Which of 11 crystals of three elements has a shear modulus of 163 GPa, within 6 GPa? We calculate the shear modulus for one candidate at a time, with rVV10 in Quantum ESPRESSO. The table lists the mean nearest-neighbour distance of each candidate as obtained in earlier calculations.

| candidate | mean nearest-neighbour distance (Å) |
|---|---|
| TaMo3C4 (Pm-3m) | 2.213 |
| Sc2Ge2Te5 (P-3m1) | 2.958 |
| SrCaTe2 (P4/mmm) | 3.283 |
| Al5BN6 (P-62m) | 1.701 |
| SrCaS2 (P4/mmm) | 2.945 |
| MgCdO2 (P4/mmm) | 2.296 |
| AlB5N6 (P-62m) | 1.495 |
| MgCdS2 (P-4m2) | 2.488 |
| Ti3TaC4 (Pm-3m) | 2.199 |
| Li2CdSi (Heusler) | 2.764 |
| Li2CdGe (Heusler) | 2.799 |

In earlier results for crystals of three elements, the shear modulus is mostly lower where the mean nearest-neighbour distance is larger. This is used to pick candidates. SrCaTe2 comes first and gives 23 GPa. This is too low, so next is a crystal with a smaller mean nearest-neighbour distance: TaMo3C4, with 2.213 Å. It gives 165 GPa. The target of 163 GPa is met, and the search ends with this crystal.